Which strain along [001] under uniaxial stress gives the wanted volume per atom for InP (zinc blende)

Target: a volume per atom of 24.686 Å³ for InP (zinc blende), within 0.008 Å³. The setting to vary is the strain along [001] under uniaxial stress. All runs use LDA in GPAW 26.7.0. The search is limited to -0.75, 0, +0.75 and +1.5 %. Runs cannot be made at any other setting.

The opening run uses -0.75 %. It yields 24.577 Å³.

The value so far is too low. It is known that stretching a crystal usually gives it more volume. The next setting is therefore +0.75 %. It gives 24.681 Å³.

The result meets the target of 24.686 Å³ within the tolerance. The search stops after two runs.